The workflow calculates the density of 11 crystals that contain palladium, one at a time. It stops when a result lies within 0.20 g/cm³ of 10.18 g/cm³. The calculations use MS2 in VASP. Each candidate's mean atomic mass is available before the search starts. The values are as follows.

\begin{tabular}{lrr}
\hline
candidate & structure & mean atomic mass (u) \\
\hline
ZrPdSn & half-Heusler & 105.45 \\
MnPd & P4/mmm & 80.68 \\
In3Pd2 & P-3m1 & 111.46 \\
SrGa2Pd2 & I4/mmm & 87.98 \\
Ta3Pd & Pm-3n & 162.32 \\
CuPd5Sn6 & P-3m1 & 108.99 \\
Pd2SiGe & P4mm & 78.39 \\
SrPd2Sb2 & I4/mmm & 108.80 \\
Hf3Pd5 & P4/mmm & 133.45 \\
SrPd2Ge2 & I4/mmm & 89.14 \\
MgPd & CsCl type & 65.36 \\
\hline
\end{tabular}

In earlier results for crystals that contain palladium, the mean atomic mass and the density mostly rise together. Candidates with a higher mean atomic mass are therefore expected to have a higher density. This guides the choice.

The search starts with ZrPdSn. The result is 8.31 g/cm³. This result is too low. The next candidate therefore has a higher mean atomic mass. It is Hf3Pd5, with a mean atomic mass of 133.45 u. Its result is 13.20 g/cm³. The linear estimate through the last two points is a mean atomic mass of about 116.16 u. No remaining candidate matches it exactly. In3Pd2 is nearest, at 111.46 u, and gives 9.43 g/cm³. Search outcome: no match. The wanted crystal should have a mean atomic mass between 111.46 u and 133.45 u, according to the results and the rule that guided the search. The remaining candidates all lie outside this range. Of the crystals computed, In3Pd2 came closest, with 9.43 g/cm³.